At which biaxial strain in the (010) plane does the in-plane stress of Al4Ga4PN7 (Cm) reach -4.25 GPa, within 0.80 GPa? I answer this with PBEsol calculations in VASP. I can run calculations only at the following settings: -2.4, -1.2, +1.2 and +2.4 %.

My first run is at +1.2 %. It gives 4.07 GPa. Result so far: too high. It is known that more stretching needs more tensile stress, which points to -1.2 %. That run gives -4.09 GPa. It matches the target of -4.25 GPa within the tolerance. Search complete.